Formation energy of GaIn3TeSe3 (Cm) as a function of share of In replaced by Al

The share of In replaced by Al at which the formation energy of GaIn3TeSe3 (Cm) reaches −0.457 eV/atom, within 0.006 eV/atom, is sought by calculations with PBE+D3(BJ) in the unnamed code. Runs are possible only at the following settings: 0, 33.3, 66.7 and 100 %.

At 0 %, a value of −0.432 eV/atom is obtained in the first run. 33.3 % was chosen next and gave −0.458 eV/atom. It was selected because the first run, made at an extreme setting, gave a value that was too high, which leaves only the settings on one side. This lies within the tolerance of the target, and the search is stopped here.